## Identification of a crystal with a specified longitudinal speed of sound among crystals of space group Amm2

Among 11 crystals of space group Amm2, the one with a longitudinal speed of sound of 6.76 km/s, within 0.10 km/s, is sought. The longitudinal speed of sound is calculated with PBEsol in VASP for one candidate at a time.

Known values of the mean atomic mass for the candidates are collected in the table below.

```
candidate	mean atomic mass (u)
Cs2PdBr3Cl	92.5
AlIn3As3P	78.4
ZrHf3CN	108.8
Al2In2As3P	67.4
Cd4TeSeS2	90.0
TiTaGe2	93.5
Si7Sn	39.4
Si5GeSn2	56.3
TiAl4Mo	42.0
WMoO6	47.0
Al4Sb3P	63.0
```

For crystals of space group Amm2, it is known from earlier results that a higher mean atomic mass is mostly accompanied by a lower longitudinal speed of sound. This trend is used to select the next candidate.

A first calculation is made for Al4Sb3P, yielding 5.10 km/s. This result is below the target, so a crystal with a lower mean atomic mass is taken next: Si7Sn, whose mean atomic mass is 39.4 u. It gives 7.12 km/s. A linear estimate from the last two results places the target near a mean atomic mass of 43.6 u. The closest remaining candidate is TiAl4Mo, at 42.0 u, which yields 6.77 km/s. This crystal is therefore accepted as the one looked for, and the search is concluded.